At which biaxial strain in its plane does the electron affinity of ZnCdCl4 (single layer) reach 3.419 eV, within 0.009 eV? Calculations with HSE06 in VASP answer this. Structures were relaxed beforehand with PBE. Calculations can be run at 0, +0.5, +1 and +2 % only.

First run at 0 %: 3.349 eV.

Because the first run, at the end of the range, already came out too low, the search moves to the remaining side and continues with +1 %: 3.438 eV.

The target lies between the results at 0 % and +1 %, so +0.5 % is next. It gives 3.393 eV.

No setting meets the tolerance. The target of 3.419 eV lies between the results for the neighbouring settings +0.5 % and +1 %, but neither is close enough. The closer is +1 %, with 3.438 eV. A straight line between the two reaches the target at about +0.79 %.